The aim here is to find the share of Hg replaced by Cd that gives HgS (zinc blende) a band gap of 1.327 eV within 0.090 eV. All calculations were done with HSE06 in VASP 6.6.1. The structures used here are those obtained from an earlier relaxation with PBEsol. Only 0, 25, 50, 75 and 100 % can be used as settings.

Starting at 100 %, I obtain 2.211 eV. First run: an extreme setting, and the value is too high. There is nothing further out in that direction, so the search moves the other way. 50 % gives 1.295 eV. This is within the tolerance of the target, so I stopped the search here. An interpolation between the runs places exactly 1.327 eV at about 51.7 %.